**Hf3N4 (Fd-3m): mean nearest-neighbour distance controlled by share of Hf replaced by Zr**

A series of revPBE calculations with SIESTA was used to identify the share of Hf replaced by Zr at which the mean nearest-neighbour distance of Hf3N4 (Fd-3m) comes to 2.1454 Å, within 0.0004 Å. Calculations are available only at the following settings: 0, 33.3, 66.7, 83.3 and 100 %.

The first setting, 100 %, gives a value of 2.1493 Å.

The first run used the extreme setting and returned a value that was too high. This left settings on a single side of it, of which 66.7 % was tried next. The result was 2.1440 Å.

The runs at 66.7 % and 100 % enclose the target, and the next run, at 83.3 %, gives 2.1462 Å.

Neither 66.7 % nor 83.3 %, although adjacent and bracketing the target of 2.1454 Å, yields a result within the tolerance. The closest is obtained with 83.3 %, at 2.1462 Å. A linear estimate between the two results gives about 77 % for the point at which the target would be met.